### Adjustment of shear strain ε_xz to set the energy above the undeformed crystal of SiC (wurtzite)

The aim was to find the shear strain ε_xz at which the energy above the undeformed crystal of SiC (wurtzite) reached 0.8 meV/atom, within 0.3 meV/atom. This was answered with PBEsol calculations in the unnamed code. Runs were possible only at the following settings: +0.33, +0.67, +1, +1.33, +1.67 and +2 %.

A first run at +1 % gave 1.9 meV/atom. The value so far was too high. Since the energy rises as the crystal is deformed further, the next run used +0.67 %, which gave 0.9 meV/atom. This was close enough to 0.8 meV/atom, and the search was closed after two runs.